PBEsol calculations with VASP 6.6.1 locate the biaxial strain in the (0001) plane giving BeO (wurtzite) a minimum direct gap of 7.57 eV (tolerance 0.01 eV). Calculations are available only at -1.5, -1, -0.5 and 0 %.

The first run, at -1 %, gives 7.62 eV. This is too high, and one run does not show the direction, so a second run follows at -1.5 %. It gives 7.68 eV. A straight line through the last two runs reaches the target at about -0.58 %. The nearest available setting, -0.5 %, gives 7.57 eV. This is within tolerance of the target, and no further runs are needed.